**Finding the biaxial strain in the (0001) plane that gives W3MoSe8 (P-6m2) the in-plane stress I want**

The question is at which biaxial strain in the (0001) plane the in-plane stress of W3MoSe8 (P-6m2) reaches −1.92 GPa, within 0.20 GPa, and GFN1-xTB calculations in tblite are used to find it. The choice is restricted to -1, -0.5, +0.5 and +1 %, since those are the only settings at which runs can be made.

A first calculation at +1 % comes out at 1.84 GPa. Because more stretching needs more tensile stress, a result that is too high points toward −0.5 %. Running that setting gives −0.93 GPa.

A linear estimate from the last two results points to roughly −1.04 %. Running at −1 %, the nearest setting to that, gives −1.94 GPa. That is within the tolerance of the target, so the search stops here.